This entry records the search for a crystal, among 11 crystals of space group P-4m2, with a lattice parameter a of 4.50 Å, within 0.04 Å. The lattice parameter a is calculated with optB86b-vdW in VASP, one candidate at a time. The following table lists the candidates together with their mean atomic mass, which is already known.

| candidate | mean atomic mass (u) |
|---|---|
| ZrHfSe4 | 98 |
| Al2AsP | 40 |
| MgGeP2 | 40 |
| B2AsN | 28 |
| ZrHfO4 | 56 |
| Ge3C | 57 |
| CdGeP2 | 62 |
| SiGe2Pb | 95 |
| GaInSb2 | 107 |
| SiGe2C | 46 |
| GaAgSe2 | 84 |

The search is guided by earlier results for crystals of space group P-4m2: in these, a higher mean atomic mass is mostly accompanied by a larger lattice parameter a.

1. The initial calculation, for MgGeP2, returns 3.88 Å.
2. This lies below the target. With its higher mean atomic mass of 84 u, GaAgSe2 is calculated next and gives 3.98 Å.
3. Too low. The search turns to GaInSb2, whose mean atomic mass of 107 u is higher, and finds 4.50 Å.

The deviation from the target is within the tolerance, which identifies this crystal as the one sought.